## Biaxial strain in the (0001) plane as a route to a target density in CdSe (wurtzite)

At which biaxial strain in the (0001) plane does the density of CdSe (wurtzite) reach 5.56 g/cm³, within 0.01 g/cm³? Calculations with PET-MAD-S 1.6 in UPET answer this. Only -1.6, -0.8, 0, +0.8 and +1.6 % are possible as settings for the runs.

A first run at 0 % gives 5.51 g/cm³. The current result is too low, and stretching a crystal usually lowers its density. The search therefore continues with -1.6 %, which gives 5.61 g/cm³. By a linear estimate from the last two runs, the target lies at about -0.80 %. The next run uses the nearest setting, -0.8 %, and gives 5.56 g/cm³. This is within the tolerance. The search is complete.

All runs are collected here in the order they were carried out.

| strain (%) | density (g/cm³) |
|---|---|
| 0 | 5.51 |
| -1.6 | 5.61 |
| -0.8 | 5.56 |